One at a time, 13 point defects in crystals that contain arsenic are calculated with MACE-MPA-0+D3(BJ) in MACE until one gives a defect formation energy of 1.016 eV within 0.100 eV. Earlier calculations give the outward shift of the neighbours of each candidate, as listed below.

\begin{tabular}{lrrr}
\hline
candidate & crystal structure & defect & mean outward shift of neighbours (Å) \\
\hline
Al4SbAs2P & Pmm2 & P-on-Al antisite (next to 2 As, 1 P and 1 Sb), cell of 32 atoms & -0.1 \\
AlGa2In3As6 & Cm & Ga vacancy (site 2 of 2), cell of 35 atoms & -0.3 \\
In3SbAs2 & P3m1 & In-on-Sb antisite, cell of 24 atoms & 0.0 \\
Al3In2SbAs4 & R3m & In vacancy (next to 3 As and 1 Sb), cell of 29 atoms & -0.4 \\
In2SbAs & P3m1 & As-on-Sb antisite, cell of 36 atoms & -0.1 \\
Al3Sb2As & Imm2 & Sb vacancy, cell of 29 atoms & -0.6 \\
Al3As2P & P3m1 & P vacancy, cell of 23 atoms & -0.3 \\
GaIn4As5 & R3m & Ga-on-In antisite (site 3 of 4), cell of 30 atoms & -0.1 \\
Al2In2Sb3As & Pm & Al vacancy (site 1 of 4), cell of 31 atoms & -0.3 \\
Cs2SiAs2 & Ibam & Cs vacancy, cell of 29 atoms & -0.1 \\
Ga5As3N2 & Imm2 & Ga vacancy (next to 4 As), cell of 29 atoms & -0.3 \\
Al3Ga2InAs6 & Cm & In-on-Al antisite (site 3 of 3), cell of 24 atoms & 0.1 \\
Ga3As2P & P3m1 & P vacancy, cell of 23 atoms & -0.4 \\
\hline
\end{tabular}

Earlier results for point defects in crystals that contain arsenic indicate that those with a larger outward shift of the neighbours mostly have a lower defect formation energy, which is used to guide the search. The first candidate, the Ga vacancy in Ga5As3N2, gives a defect formation energy of 1.577 eV. Next is the P-on-Al antisite in Al4SbAs2P, whose outward shift of the neighbours of -0.1 Å is larger. Its result is 1.924 eV. This departure for the P-on-Al antisite in Al4SbAs2P shows that outward shift of the neighbours does not fully determine the outcome. We continue with the remaining candidates. Since the value is too high, the In-on-Al antisite in Al3Ga2InAs6 is tried next, having a larger outward shift of the neighbours of 0.1 Å. It yields 0.705 eV. Following a straight line through the last two results points to an outward shift of the neighbours of roughly 0.0 Å. The nearest candidate, the In-on-Sb antisite in In3SbAs2 with 0.0 Å, gives 0.961 eV. This crystal is the one sought, and the search ends after four runs.